## Finding a crystal with a set substitution energy among gallium-doped crystals that contain sulfur

Which of 9 gallium-doped crystals that contain sulfur has a substitution energy of 4.85 eV, to within 0.10 eV? We calculate the substitution energy with r2SCAN+rVV10 in the unnamed code, one candidate at a time.

We start from values of change in volume per atom that were already calculated for every candidate:

| candidate | crystal structure | defect | change in volume (%) |
|---|---|---|---|
| MgCu2SiS4 | Pmn2_1 | Ga-doped, cell of 32 atoms | 1.082 |
| PdGeS3 | C2/m | Ga-doped, cell of 30 atoms | -1.212 |
| GeSb2Te3S | R3m | Ga-doped, cell of 28 atoms | -0.842 |
| Ge3SnSe3S | Pm | Ga-doped, cell of 32 atoms | 0.102 |
| ZnCu2GeS4 | I-42m | Ga-doped, cell of 40 atoms | 0.036 |
| InS | Pnnm | Ga-doped, cell of 32 atoms | -0.707 |
| Mg2InAgS4 | I-42m | Ga-doped, cell of 40 atoms | 0.313 |
| GeSnSeS | Pm | Ga-doped, cell of 32 atoms | -0.517 |
| MoS2 | P6_3/mmc | Ga-doped, cell of 24 atoms | 1.390 |

Earlier results for gallium-doped crystals that contain sulfur show that those with a larger change in volume per atom mostly have a higher substitution energy. We use this to guide the choice.

1. Starting with Ga-doped Ge3SnSe3S, we obtain 0.06 eV.
2. The value lies below the target. Moving to a larger change in volume per atom, we calculate Ga-doped MoS2, whose change in volume per atom is 1.390 %, and get 4.87 eV.

This crystal meets the requirement, which completes the search.